At which strain along [001] under uniaxial stress does the minimum direct gap of Ba2HfPbO6 (P4/mmm) reach 1.523 eV, within 0.030 eV? This is determined here through r2SCAN calculations in VASP. The runs were restricted to -2.4, -1.2, 0, +1.2 and +2.4 %, and no other settings can be evaluated.

Starting at 0 %, the value obtained is 1.183 eV. The value falls short of the target, and one run alone does not indicate the direction of change. A second run at +2.4 % yields 0.868 eV. A linear estimate from the last two results places the target near −2.6 %. At −2.4 %, the closest setting available, the value is 1.527 eV. The value is sufficiently close to the target of 1.523 eV, and the search is complete after three runs.